Using PBE in GPAW, we search for the pressure at which the lattice parameter c of SrZn2Ge2 (I4/mmm) lies within 0.004 Å of 10.623 Å. Runs are available only at 0, 0.5, 1 and 1.5 GPa, and no intermediate settings may be used.

Our first run is made at 1.5 GPa, and it gives 10.597 Å. So far the value is too low. Since pressure usually shortens the lattice parameters, the next setting should lie on the side that corrects this, and we therefore try 0.5 GPa, which gives 10.653 Å. Drawing a straight line through the last two results, we expect the target near 1.04 GPa. We therefore run at 1 GPa, the closest setting available, and obtain 10.625 Å. The result lies within the tolerance, and the search for 10.623 Å is complete after three runs.